Using PySCF and LDA, we sought the biaxial strain in the (11-20) plane at which the band gap of SnC (P6_3mc) comes to 1.74 eV, with a tolerance of 0.02 eV. Structures were relaxed beforehand with PBEsol. Runs are available only at -2.4, -1.6, -0.8 and 0 %.

The first run, at -1.6 %, gives 1.62 eV. That is too low, and one run does not show which way to go, so a second run follows at 0 %. It gives 1.80 eV. A linear estimate from the last two runs puts the target at about -0.53 %, so we run the closest setting, -0.8 %, and get 1.75 eV. That is within tolerance, so no further run is needed. The search took three runs.